For Si3Ge (Cm) we are looking for the strain along [001] under uniaxial stress that gives a transverse strain of -0.36 %, with a tolerance of 0.03 %. The calculations use PBE in GPAW 26.7.0. The settings we can run are -2, -1, +1 and +2 %, and those are the only ones available to us.

We begin at -2 %, which gives 0.36 %.

The result is too high. It helps to recall that a crystal that is stretched in one direction usually shrinks across it. Following that, we try -1 %, which gives 0.17 %.

A straight line through the two most recent points crosses the target at about +1.8 %. Running at the nearest setting, +2 %, gives -0.34 %.

We can stop here. The run at +2 % gives -0.34 %, close enough to -0.36 %, and the search took three runs.